We screened 12 crystals of four elements for a shear modulus of 158 GPa, within 4 GPa, by calculating one candidate at a time with PET-OMAD-S in UPET. The volume per atom of each candidate, known from earlier calculations, is listed below.

| candidate | volume per atom (Å³) |
|---|---|
| Sc4InB2N7 (Cm) | 11.36 |
| Sc2AlIn2N5 (R3m) | 11.14 |
| ZrHfV2W2 (Pmma) | 16.92 |
| ScRh6Te2C2 (Pm) | 15.14 |
| Al4Bi2SbAs (P-42m) | 28.76 |
| TaNb5CN5 (P3m1) | 10.64 |
| PdPtSiGe (Pmc2_1) | 15.33 |
| ZrNiRuSi2 (I-4m2) | 14.30 |
| CaTiPN (R3m) | 14.44 |
| GaBSbP (R3m) | 18.88 |
| Mg4TeSeS2 (R3m) | 25.87 |
| ZrTi2CN2 (I4/mmm) | 10.50 |

The selection relied on a trend observed earlier for crystals of four elements: where the volume per atom was larger, the shear modulus was mostly lower.

The calculation for CaTiPN, the first candidate, yielded 61 GPa. Since the value fell short of the target, the next candidate was chosen with a smaller volume per atom. The calculation for ZrTi2CN2 (10.50 Å³) yielded 158 GPa. This crystal was accordingly the one sought, and no further candidates were examined after two runs.